Finding the strain along [100] under uniaxial stress that gives MgZn7O8 (Cm) the volume per atom we want

We run LAMMPS with rigid-ion Morse on MgZn7O8 (Cm) and change the strain along [100] under uniaxial stress until the volume per atom lands on 11.756 Å³, within 0.005 Å³. The runs are limited to 0, +1, +2 and +3 %, and nothing in between.

We begin with +1 %, which gives 11.719 Å³. Right now we are too low. Here the physics helps: stretching a crystal usually gives it more volume. That points us to +3 %, which gives 11.788 Å³. A straight line through the last two runs hits the target at about +2.1 %. The nearest setting we can use is +2 %, and it gives 11.754 Å³. That falls inside the tolerance around the target, and we are done after three runs.